Finding the biaxial strain in the (0001) plane that gives ZrAs (P6_3/mmc) a set mean nearest-neighbour distance

The mean nearest-neighbour distance of ZrAs (P6_3/mmc) depends on the biaxial strain in the (0001) plane. We look for the setting that gives 2.707 Å, within 0.001 Å. Each run uses r2SCAN in the unnamed code. Only a fixed set of settings is available: -1, 0, +1 and +2 %.

The search starts at +2 %, with a result of 2.727 Å.
Physics points the way here: stretching a crystal usually moves its atoms apart. With the value too high, we pick +1 %. The result is 2.716 Å.
Fit a straight line to the last two points. It predicts the target at about +0.2 %. At 0 %, the nearest setting, we obtain 2.707 Å.
This lies within the tolerance of the target, so the search ends.